Target: a band gap of 1.988 eV for AlBiS3 (R3c), within 0.006 eV. I vary the pressure and calculate with HSE06, using VASP 6.6.1. Structural relaxation was done separately, with PBEsol. I have no settings other than 0, 0.5, 1 and 1.5 GPa to work with.

Starting point 0 GPa. Result: 2.067 eV. Since the first run sat at an extreme setting and gave too high a value, only one direction is left to search. The next run used 0.5 GPa. It gave 2.028 eV. A straight line through the last two runs reaches the target at about 1.01 GPa. The nearest setting available is 1 GPa, which gives 1.989 eV. This is close enough to 1.988 eV. The search ends after three runs.